At which share of Al replaced by Ga does the volume per atom of Al2O3 (C2/m) reach 9.27 Å³, within 0.06 Å³? Calculations with PET-OMAD-S+D3(BJ) in UPET 0.3.1 answer this. Calculations are available only at the following settings: 0, 25, 50, 75 and 100 %.

A first calculation at 50 % yields 9.74 Å³. The value is above the target, but the direction is not yet known, so we try 100 %. This gives 10.41 Å³. The linear estimate from the last two runs is about 15 %. We take 25 %, the nearest setting available, and obtain 9.51 Å³. From the last two runs, a linear estimate gives about 5 %. The closest available setting, 0 %, yields 9.28 Å³. That falls within the tolerance, which ends the search. It took four runs in total.